This part of the data set asks at which pressure the lattice parameter c of Sn2SeS3 (P3m1) reaches 11.5610 Å, within 0.0400 Å. The answer comes from calculations with rev-vdW-DF2 in Quantum ESPRESSO 7.5. The settings covered by the runs are 0, 1, 2 and 4 GPa. No other settings can be checked with this data.

A first run is made at 0 GPa. It gives 11.8685 Å. The current value is too high, and pressure usually shortens the lattice parameters. The search therefore moves to 2 GPa, which gives 11.3661 Å.

Drawing a straight line through the last two results puts the target near 1.2 GPa. The closest setting that can be used is 1 GPa, and it gives 11.5725 Å. That lies close enough to the target of 11.5610 Å, so no further runs are needed.

For reference, every run mentioned so far is collected in the following table in the order it was carried out.

<table>
<tr><th>pressure (GPa)</th><th>c (Å)</th></tr>
<tr><td>0</td><td>11.8685</td></tr>
<tr><td>2</td><td>11.3661</td></tr>
<tr><td>1</td><td>11.5725</td></tr>
</table>